Which of the crystals that contain antimony has the wanted Young's modulus

Which of 12 crystals that contain antimony has a Young's modulus of 88.1 GPa, within 6.0 GPa? The Young's modulus is calculated for one candidate at a time, with PBEsol in the unnamed plane-wave code.

The table below gives the formation energy for each candidate. The values come from earlier calculations.

```
candidate           formation energy (eV/atom)
AlIn2Sb3 (Imm2)                          -0.09
Ga4GeSb2Se (I-42m)                       -0.17
Tl2BiSbTe4 (C2/m)                        -0.24
BaSrAgSbO6 (I-4)                         -1.78
NbAl2SbO8 (Cm)                           -2.46
MgBiSbO6 (P4_2nm)                        -1.56
Ga3SbAs2 (P3m1)                          -0.22
V6SnSb (Pm-3)                            -0.19
Ga3In2Sb5 (R3m)                          -0.08
LaPtSb (P-6m2)                           -1.16
Al5SbAs3P (R3m)                          -0.37
Cs2BiSbTe4 (C2/m)                        -0.57
```

The rule for crystals that contain antimony is simple. A higher formation energy mostly comes with a lower Young's modulus. So formation energy guides the search.

The first candidate is BaSrAgSbO6. Its Young's modulus comes out as 100.3 GPa.

Too high. Next is LaPtSb, whose formation energy is higher (-1.16 eV/atom). The result is 86.8 GPa.

So this is the crystal we wanted. It meets 88.1 GPa.